Choosing the biaxial strain in the (100) plane that gives Ti4CN3 (Cmmm) a wanted strain normal to the plane

At which biaxial strain in the (100) plane does the strain normal to the plane of Ti4CN3 (Cmmm) come to 0.60 %, within 0.06 %? This is answered with calculations in SIESTA 5.4.2, using AM05. The available settings are limited to -1, -0.5, +0.5 and +1 %.

The search starts at +0.5 %. The result is -0.27 %. At this point the value is too low. The relevant fact is that a crystal that is stretched in a plane usually gets thinner across it. This points to -1 % as the next setting. The run gives 0.57 %. The result falls inside the tolerance. The search is complete.